The aim is an in-plane stress of -0.798 GPa (tolerance 0.200 GPa) for Na3BrCl2 (P-6m2), to be reached by varying the biaxial strain in the (0001) plane. Calculations use PBEsol in the unnamed plane-wave code. The accessible settings are restricted to -3, -1.5, +1.5 and +3 %.

The first run, at +3 %, gives 1.393 GPa.

-1.5 % is chosen next because the value is too high and more stretching needs more tensile stress. This run gives -0.816 GPa. This lies within the tolerance, and the search ends after two runs.